Goal: a density of 6.605 g/cm³, within 0.200 g/cm³. Candidates: 13 crystals that contain oxygen. Method: SevenNet-l3i5 in SevenNet 0.13.0, one candidate per run. The mean atomic mass is already known for each candidate. The table lists it.

```
candidate  structure  mean atomic mass (u)
NbV2MoO8        Pmmm                 34.89
CsCu3O2        P-3m1                 59.26
Ba2TaSnO6     P4/mmm                 67.03
Ca2TiMnO6      Fm-3m                 27.90
Pb3O4           Pbam                 97.94
Li4ZrTiO6         C2                 21.90
BaSrTi2O6       Pmma                 41.67
BaZr2PbO6       Pmm2                 62.30
CdCoO2          Pmmm                 50.84
Sr5CdO6         Pmmm                 53.88
SnO2            Pbcn                 50.24
Mg3SO2         P-3m1                 22.83
La5YO9          P3m1                 61.83
```

Among crystals that contain oxygen, earlier results link mean atomic mass and density: those with a higher mean atomic mass mostly have a higher density. This helps us pick.

We start with CsCu3O2. The result is 4.497 g/cm³. The result is below the target. Next: a crystal with a higher mean atomic mass, namely Pb3O4 (97.94 u). Result: 9.135 g/cm³. Since the result is too high, we choose a crystal with a lower mean atomic mass. This is Ba2TaSnO6, at 67.03 u. Its result is 7.546 g/cm³. This is too high. So the next crystal should have a lower mean atomic mass. We take La5YO9, with mean atomic mass 61.83 u. It gives 6.351 g/cm³. A straight line through the last two results puts the target at a mean atomic mass of about 62.94 u. Of the remaining candidates, BaZr2PbO6 comes nearest (62.30 u). It gives 6.732 g/cm³. This crystal meets the target of 6.605 g/cm³. The search ends after five runs.